**Search among films with (110) faces that contain tungsten by surface energy**

This section searches 10 films with (110) faces that contain tungsten for one with a surface energy of 3.34 J/m², within 0.04 J/m², calculating one candidate at a time with PBE in CP2K 2026.2.

The table below lists the mean nearest-neighbour distance of each candidate, taken from earlier calculations.

```
candidate,crystal structure,film,mean nearest-neighbour distance (Å)
WO2(110),P4_2/mnm,10.5 Å,1.951
TiRh2W(110),P4/mmm,3.9 Å,2.541
NiW2(110),I4/mmm,9.0 Å,2.594
WSiGe(110),I4mm,9.2 Å,2.559
W(110),bcc,9.0 Å,2.690
W6C5(110),C2/m,8.7 Å,2.030
TiV2W(110),Heusler,8.7 Å,2.571
WMoN(110),I4_1md,4.5 Å,1.973
TiRu2W(110),P4/mmm,6.3 Å,2.628
Ag4WO4(110),I4/mmm,9.9 Å,2.090
```

Since earlier results for films with (110) faces that contain tungsten show a higher surface energy mostly where the mean nearest-neighbour distance is larger, the candidates are chosen with this in mind. First comes NiW2(110), whose surface energy comes out as 2.77 J/m². This is too low, so a crystal with a larger mean nearest-neighbour distance comes next: W(110), whose mean nearest-neighbour distance is 2.690 Å. It gives 3.34 J/m². The target of 3.34 J/m² is met within the tolerance by this crystal, and no further candidates are needed.